Adjusting the band gap of Al2BN3 (single layer) by biaxial strain in its plane

This section follows a search for the biaxial strain in its plane at which the band gap of Al2BN3 (single layer) equals 3.16 eV within 0.01 eV, using PBEsol in VASP 6.6.1. The calculations can only be run at the following settings: -2, -1, 0, +1 and +2 %.

A first calculation at 0 % yields 3.31 eV. That is too high, and a single run does not show which way to move, so a second run follows at -2 %. It gives 3.42 eV. Drawing a straight line through the last two results, we expect the target near +2.7 %. We run the closest available setting, +2 %, and obtain 3.16 eV. This is within the tolerance of the target, so the search ends here.